## Finding the strain along [001] under uniaxial stress at which TiTaRu2 (P4/mmm) reaches a wanted minimum optical phonon frequency

We look for the strain along [001] under uniaxial stress at which TiTaRu2 (P4/mmm) has a minimum optical phonon frequency of 113 cm⁻¹ (to within 1 cm⁻¹), using PBE in GPAW 26.7.0. Runs can be performed at -1, 0, +1 and +2 %, but not at any intermediate setting.

At 0 %, the first result is 123 cm⁻¹.

That is above the target. A second run, at +1 %, gives 116 cm⁻¹ and shows the direction.

Going further in the same direction, to +2 %, yields 113 cm⁻¹.

This matches the target of 113 cm⁻¹ within the tolerance, so the search ends.